For HfTiNb2Si4 (Pm), the biaxial strain in the (100) plane that brings the strain normal to the plane to 0.397 % within 0.090 % was sought through calculations with PBEsol in VASP. Results can be obtained at -1.5, -0.75, +0.75 and +1.5 %, and at no other settings.

The search was begun at +1.5 %, where -0.862 % was obtained. The result up to this point was too low. This, together with the fact that a crystal that is stretched in a plane usually gets thinner across it, led to +0.75 % being calculated next, and -0.438 % was obtained.

A linear estimate from the last two runs places the target near -0.73 %. The run was made at -0.75 %, the closest setting available, and gave 0.458 %. The target of 0.397 % was thus met within the tolerance, and no further runs were made.